Among 13 crystals of space group Pmmm, one with a volume per atom of 29.984 Å³ (tolerance 0.800 Å³) is sought. Each candidate is calculated separately, PET-OMat-S in UPET 0.3.1. Known mean atomic mass of each candidate:

```
candidate	mean atomic mass (u)
TiSiO4	23.3
HfTi3	80.5
ZrTi2MoSi4	49.4
MnCoNiPt	91.9
Cu3Pt3Si2	104.0
HgPt10Si2Pb	172.5
Hf3VO8	59.5
Sn2Pb2TeSe3	127.0
RbTl5BrCl5	113.7
Al4CoNi2Ru	48.2
Mg2Zn3CdO6	37.8
TiVSiGe	49.9
Fe2CoAg	69.6
```

For crystals of space group Pmmm, earlier results link mean atomic mass and volume per atom: where the mean atomic mass is higher, the volume per atom is mostly larger as well. This sets the order of the search.

The search starts at ZrTi2MoSi4, which gives a volume per atom of 15.565 Å³. The result is too low. Moving to a higher mean atomic mass, Sn2Pb2TeSe3 at 127.0 u gives 30.277 Å³. That is within the tolerance around the target of 29.984 Å³, so this crystal is the answer. The search took two runs.